This search concerns BN (P-6m2) and its maximum zone-centre phonon frequency without LO shift. The target is 1380 cm⁻¹, with a tolerance of 8 cm⁻¹. The setting to vary is the biaxial strain in the (0001) plane, and the runs use optB88-vdW in SIESTA. We can run calculations at the following settings only: 0, +1, +2 and +3 %.

We begin with a run at +1 %. This gives 1307 cm⁻¹. The result is below the target. A single run gives no direction. So a second run follows at +2 %, and it gives 1254 cm⁻¹. A straight line through the last two runs reaches the target at about -0.4 %. The nearest available setting is 0 %. It gives 1375 cm⁻¹. The result falls inside the tolerance. The search is complete.